# Finding the pressure that gives Ga2TeS2 (I4_1md) a chosen volume per atom

Aim: find the pressure at which Ga2TeS2 (I4_1md) has a volume per atom of 23.83 Å³, within 0.10 Å³. Method: PBEsol, run in GPAW. No setting other than 0, 1, 2 and 4 GPa can be run.

A first run is made at 0 GPa. It gives 25.44 Å³. The value so far is too high. Since pressure lowers the volume per atom, the next setting is 1 GPa, on the side this points to. It gives 24.58 Å³. The last two runs, joined by a straight line, point to about 1.9 GPa. The run is made at 2 GPa, the nearest setting, and gives 23.85 Å³. This is close enough, and the search ends.